### Finding the biaxial strain in the (11-20) plane that gives Te (P3_221) a chosen in-plane stress

The question is which biaxial strain in the (11-20) plane brings the in-plane stress of Te (P3_221) to -0.926 GPa, within 0.200 GPa. Runs with PBE+D3(BJ) in GPAW 26.7.0 are used to find it. The calculations are available only at the following settings: -2, -1, +1 and +2 %.

Starting at +2 %, the calculation returns 1.564 GPa. The last result was too high. The correction follows from the fact that more stretching needs more tensile stress. The next run was made at +1 %. This gave 0.832 GPa. A linear estimate from the last two results points to about -1.4 %. The run at -1 %, the closest available setting, gives -0.933 GPa. With this result, the target of -0.926 GPa is met within the tolerance. The search is complete.